Screening crystals of three elements for a prescribed effective electron mass

Calculations with LDA in CP2K 2026.2 are used to search 15 crystals of three elements for one with an effective electron mass of 0.26 mₑ, within 0.03 mₑ. Only one candidate is calculated at a time. The table below lists the band gap of the candidates, taken from earlier calculations.

| candidate | structure | band gap (eV) |
|---|---|---|
| Ga2InP3 | Cm | 1.0 |
| Al5Sb4As | R3m | 0.5 |
| V2ZnO6 | C2/m | 2.0 |
| SnSiO3 | Amm2 | 0.8 |
| TiGe3O6 | P4/mmm | 1.8 |
| KInSe2 | I4/mcm | 1.6 |
| SiCO4 | F-43m | 6.7 |
| In2SeS | R3m | 0.4 |
| Cd6Te5Se | Cm | 0.5 |
| ScAlN2 | P-6m2 | 1.6 |
| AlCuF4 | P-43m | 0.4 |
| ZrSi2O6 | C222 | 5.0 |
| Mg7SeS6 | Imm2 | 2.6 |
| Zn4CdS5 | I-4m2 | 1.7 |
| ScBSe3 | R-3c | 0.7 |

For crystals of three elements, earlier results indicate that the effective electron mass is mostly larger where the band gap is larger. This trend is used in choosing the next candidate.

1. Zn4CdS5 is calculated first. The result is 0.15 mₑ.
2. Since the result falls short of the target, the next candidate should have a larger band gap. V2ZnO6 is chosen (2.0 eV), and 2.28 mₑ is obtained.
3. As the result is too high, TiGe3O6 is taken next, its band gap of 1.8 eV being smaller. The calculation gives 0.25 mₑ.

This result is within the tolerance of the target, so the search among the crystals is complete.